Finding the strain along [11-20] under uniaxial stress that gives MgSnO3 (R32) a target density

Calculations with LDA in CP2K are used to find at which strain along [11-20] under uniaxial stress the density of MgSnO3 (R32) comes to 5.758 g/cm³, within 0.006 g/cm³. Only the settings -2.4, -1.2, 0, +1.2 and +2.4 % can be used.

The search begins at -2.4 %, which gives 5.816 g/cm³. The last result is too high, and stretching a crystal usually lowers its density. The next setting is -1.2 %. It yields 5.789 g/cm³. A straight line through the last two runs reaches the target at about +0.2 %. The nearest available setting is 0 %. It gives 5.759 g/cm³. This value is within the tolerance of the target. The search took three runs in total.